Searching among crystals that contain phosphorus for a given Young's modulus

With PET-OMAD-S in UPET, the Young's modulus of 14 crystals that contain phosphorus is calculated in turn to find one within 4.0 GPa of 155.7 GPa.

The volume per atom of the candidates, taken from earlier calculations, is listed below.

| candidate | volume per atom (Å³) |
|---|---|
| TaNbMo4P6 (Cm) | 14.5 |
| Zr4AuP (P4/mcc) | 19.3 |
| Y4SbP3 (Pm-3m) | 23.8 |
| Ga3InP4 (P-4m2) | 21.4 |
| Al5SbAsP3 (R3m) | 22.4 |
| Sr3VPO8 (R3m) | 13.2 |
| CaMg2PN (P4/mmm) | 16.4 |
| Mg2CuAsP (P3m1) | 18.1 |
| Mg6AsP3 (R-3m) | 21.8 |
| Y2AsPO8 (I-4m2) | 12.6 |
| AlP (rock salt) | 15.9 |
| In4B2AsP5 (Cm) | 20.3 |
| Ga5SbAs2P2 (R3m) | 22.7 |
| In5SbAsP3 (R3m) | 27.6 |

In earlier results for crystals that contain phosphorus, volume per atom and Young's modulus mostly move in opposite directions, a larger volume per atom coming with lower values of Young's modulus. The next candidate is chosen accordingly.

The first candidate is In5SbAsP3, with a Young's modulus of 65.2 GPa. Too low. Moving to a smaller volume per atom, the next candidate is In4B2AsP5 (20.3 Å³), which yields 106.7 GPa. The value is too low, so AlP is tried next for its smaller volume per atom of 15.9 Å³. It gives 124.3 GPa. That is too low, so a crystal with a smaller volume per atom comes next: Sr3VPO8, with 13.2 Å³. It gives 107.6 GPa. The result for Sr3VPO8 moved away from the target, against the rule of thumb, so the volume per atom is not all that counts. The search goes on. Since the value falls short, we turn to Y2AsPO8, with a smaller volume per atom of 12.6 Å³. The result is 153.7 GPa. That meets the target of 155.7 GPa, and the search stops after five runs.